The target is a minimum direct gap of 2.662 eV for ScInN2 (R-3m), to within 0.020 eV. Runs with r2SCAN in GPAW at different values of the biaxial strain in the (0001) plane are used to locate it. The geometries were taken from an earlier relaxation with PBE. The calculations are restricted to the following settings: -2, -1, 0, +1 and +2 %.

The initial setting is -1 %, and it gives 2.888 eV. The value is above the target. Since one run alone does not indicate the direction, we try 0 %, which gives 2.824 eV.

From a straight line through the latest two values, the target falls at roughly +2.5 %. Running the nearest setting, +2 %, gives 2.480 eV. Based on a linear estimate through the last two runs, the target should lie at about +0.9 %. At +1 %, the nearest available setting, the result is 2.657 eV. The result is close enough to the target of 2.662 eV, and the search stops after four runs.